Calculations with PET-MAD-S 1.6, run in UPET 0.3.1, were set up to find the strain along [0001] under uniaxial stress at which the volume per atom of ScInN2 (R-3m) reached 12.138 Å³, give or take 0.020 Å³. Only a fixed set of settings was available for the simulations: -3, -1.5, 0, +1.5 and +3 %.

The initial run was made at -3 % and gave 11.688 Å³.

The value so far was too low. Since stretching a crystal usually gives it more volume, the next run used 0 %, which gave 11.895 Å³.

Fitting a straight line to the last two runs gave an estimate of about +3.5 %. The closest available setting was +3 %, and it yielded 12.127 Å³.

With that, the target of 12.138 Å³ was met, and the search stopped.